Screening films that contain selenium for a chosen electron affinity

Out of 12 films that contain selenium, which has an electron affinity of 4.67 eV, within 0.05 eV? I computed candidates one after another with PBE in Quantum ESPRESSO 7.5. Previous calculations provide the band gap for each candidate, listed below.

| candidate | crystal structure | film | band gap (eV) |
|---|---|---|---|
| Zr3Se2O4(100) | – | 7 Å, Se at the surface | 0.2 |
| Zn2Hg2SeS3(11-20) | P3m1 | 10.2 Å | 1.2 |
| AlCuSe2(110) | I-42d | 10.0 Å | 1.2 |
| SnSe(001) | rock salt | 12.0 Å | 0.5 |
| Ge4Se5S3(100) | C2 | 5.1 Å | 1.3 |
| Na2Se(110) | antifluorite | 14.5 Å | 1.9 |
| GeSe2(010) | Fdd2 | 22.1 Å | 1.1 |
| Hg3TeSe2(010) | Imm2 | 13.6 Å | 0.2 |
| PbSe(110) | rock salt | 17.6 Å | 0.8 |
| MgCdSe2(11-20) | P3m1 | 8.6 Å | 2.0 |
| Cd2TeSe(11-20) | P3m1 | 6.8 Å | 1.7 |
| GaTlTeSe(100) | P4/mbm | 8.5 Å | 0.8 |

The choice uses a trend from earlier results for films that contain selenium: where the band gap is larger, the electron affinity is mostly smaller. First candidate Ge4Se5S3(100), result 4.40 eV. Fell short. Next, GeSe2(010), whose band gap is smaller at 1.1 eV, gives 4.67 eV. It matches 4.67 eV, which ends the search after two runs.